Among 12 crystals that contain gallium, we look for an effective electron mass of 0.363 mₑ, to within 0.010 mₑ, running PBE+D3(BJ) in CP2K 2026.2 for one candidate after another. Geometries come from an earlier relaxation with PBEsol. Earlier calculations give the minimum direct gap of each candidate:

```
candidate       structure  minimum direct gap (eV)
AlGaO3                 Cm                      3.3
GaBTeO2                Cc                      1.2
GaP           zinc blende                      1.8
AlGa4AsP4            Imm2                      1.5
Ga5As4P               R3m                      0.6
Al4Ga2Sb3As3           Cm                      0.4
Ga5As3P2              R3m                      0.9
Al3GaO6                Cm                      4.1
AlGaInP3               Cm                      1.7
Al3GaO6                R3                      4.9
ZnGaTlO4              R3m                      0.4
AlGaIn4P6              Cm                      1.0
```

The choice is guided by earlier results for crystals that contain gallium: where the minimum direct gap is larger, the effective electron mass is mostly larger too.

1. The first candidate is Al4Ga2Sb3As3, and its effective electron mass comes out as 0.076 mₑ.
2. That is too low, so a crystal with a larger minimum direct gap is next: AlGaO3, whose minimum direct gap is 3.3 eV. It gives 0.318 mₑ.
3. From the last two results, a straight line points to a minimum direct gap near 3.8 eV. Running Al3GaO6 (Cm), at 4.1 eV, gives 0.367 mₑ.

This is the crystal that was looked for. It meets 0.363 mₑ, and the search needed three runs.